Consider AlCo6Mo (P-6m2). Calculations with PBE in VASP are used to find the biaxial strain in the (11-20) plane at which its density equals 8.48 g/cm³, to within 0.01 g/cm³. The setting cannot be varied freely here, because results can be obtained at -1.6, -0.8, 0, +0.8 and +1.6 % and at no other values.

The first run, at 0 %, gives 8.64 g/cm³.

At this stage the value is too high. It is known that stretching a crystal usually lowers its density, and so the setting +1.6 % should bring the value closer to the target. The run gives 8.48 g/cm³.

Since this is close enough to the target of 8.48 g/cm³, no further runs are needed.